**Selecting among crystals of space group R-3m by their minimum direct gap**

Among 11 crystals of space group R-3m, we look for one with a minimum direct gap of 1.02 eV, within 0.08 eV, calculating the minimum direct gap with AM05 in ABINIT for one candidate at a time. The geometries used throughout were relaxed beforehand with r2SCAN, a different method from the one used for the properties.

We start from the mean atomic mass, known in advance for all candidates:

\begin{tabular}{lr}
\hline
candidate & mean atomic mass (u) \\
\hline
MgTiN2 & 25 \\
ZnGeN2 & 42 \\
YTlS2 & 89 \\
TlBiS2 & 119 \\
Ba2NCl & 81 \\
ZnSiN2 & 30 \\
MgZrN2 & 36 \\
TlSbS2 & 98 \\
TlAsS2 & 86 \\
MgHfN2 & 58 \\
Ca2NCl & 32 \\
\hline
\end{tabular}

Among crystals of space group R-3m, a higher mean atomic mass has mostly gone together with a smaller minimum direct gap in earlier results. This trend guides which candidate we try next. The first candidate is Ca2NCl, with a minimum direct gap of 2.32 eV. The result exceeds the target, which points to a higher mean atomic mass. We therefore take Ba2NCl (81 u) and obtain 1.06 eV. The result falls within the tolerance, so this is the crystal the search was after.